## Search among crystals of space group P-6m2 for a given maximum zone-centre phonon frequency without LO shift

Target for this search: a maximum zone-centre phonon frequency without LO shift of 650.67 cm⁻¹, within 20.00 cm⁻¹, among 13 crystals of space group P-6m2. The candidates are calculated one by one with PET-OMat-S in UPET.

The mean atomic mass of each candidate, known beforehand, is given in the table below.

| candidate | mean atomic mass (u) |
|---|---|
| Cr2WN3 | 54.98 |
| Tl3BrCl2 | 127.32 |
| LaGePb | 139.58 |
| Ti2SeS | 51.69 |
| V5MoN6 | 36.23 |
| Mn3Pt2Re3 | 139.20 |
| Ti7Nb2 | 57.88 |
| AlInCu2Pt2 | 109.84 |
| VWB4 | 46.34 |
| Be3InAs2P | 46.10 |
| MgSnN2 | 42.76 |
| K3Ag3Bi2 | 107.36 |
| TiCo6W | 73.16 |

Previous results for crystals of space group P-6m2 point to an opposing tendency, namely that a higher mean atomic mass mostly accompanies a lower maximum zone-centre phonon frequency without LO shift. This informs the choice.

1. The first calculation, for K3Ag3Bi2, yielded 192.91 cm⁻¹.
2. As the value is too low, the search moved to a lower mean atomic mass, choosing V5MoN6 (36.23 u). The calculation gave 663.14 cm⁻¹.

The result matches the target of 650.67 cm⁻¹, so this is the crystal that was looked for. The search took two runs.